### Density of Pd (fcc) as a function of share of Pd replaced by Ir

Target: a density of 15.80 g/cm³ (tolerance 0.50 g/cm³) for Pd (fcc), adjusted through the share of Pd replaced by Ir. Method: PBE, VASP. Within this data set, the setting takes the values 0, 25, 50, 75 and 100 % only.

The first run, at 50 %, gives 16.76 g/cm³.

The result lies above the target. A second run at 75 %, needed to establish the direction, gives 19.33 g/cm³.

Moving in the opposite direction, to 25 %, gives 14.16 g/cm³.

The results at the neighbouring settings 25 % and 50 % enclose the target of 15.80 g/cm³, and both miss it by more than the tolerance. The closest value, 16.76 g/cm³, belongs to 50 %. Linear interpolation places the target near 41 %.